## Looking among crystals of space group R-3m that contain silver for a set mean nearest-neighbour distance

Aim: among 9 crystals of space group R-3m that contain silver, find one with a mean nearest-neighbour distance of 2.7936 Å, within 0.0300 Å. Candidates are calculated one by one with PBEsol in CP2K.

Below are the candidates and their already known mean atomic mass.

<table>
<tr><th>candidate</th><th>mean atomic mass (u)</th></tr>
<tr><td>AgHF2</td><td>37</td></tr>
<tr><td>Ti3Co4Ag</td><td>61</td></tr>
<tr><td>CoAgO2</td><td>50</td></tr>
<tr><td>YAgS2</td><td>65</td></tr>
<tr><td>AlAgO2</td><td>42</td></tr>
<tr><td>CrAgO2</td><td>48</td></tr>
<tr><td>AgBiSe2</td><td>119</td></tr>
<tr><td>ScAgO2</td><td>46</td></tr>
<tr><td>InAgO2</td><td>64</td></tr>
</table>

Earlier results suggest a rule for crystals of space group R-3m that contain silver. Those with a higher mean atomic mass mostly show a larger mean nearest-neighbour distance, and the next candidate is picked accordingly.

1. For AgHF2, the first candidate, the mean nearest-neighbour distance is 1.4727 Å.
2. Since the value is too low, AgBiSe2 is chosen for its higher mean atomic mass of 119 u. Its result is 2.8669 Å.
3. Since the value is too high, YAgS2 is chosen for its lower mean atomic mass of 65 u. Its result is 2.7340 Å.

The search ended without a match. The results so far and the rule guiding the search put the mean atomic mass of the wanted crystal between 65 u and 119 u. No untried candidate falls in that range. The closest result was that of YAgS2, at 2.7340 Å.